### Dependence of the density of Al4NiCuW2 (P4/mmm) on biaxial strain in the (001) plane

The biaxial strain in the (001) plane is sought at which Al4NiCuW2 (P4/mmm) has a density of 9.01 g/cm³, with a tolerance of 0.01 g/cm³. Calculations with PBEsol in VASP decide the question. Only the settings -0.8, 0, +0.8 and +1.6 % can be computed.

At +0.8 % the calculation yields 8.91 g/cm³. The setting -0.8 % is chosen next, since the value so far is too low and stretching a crystal usually lowers its density. The calculation at -0.8 % gives 9.01 g/cm³. The result, 9.01 g/cm³ at -0.8 %, lies within the tolerance. The search ends after two runs.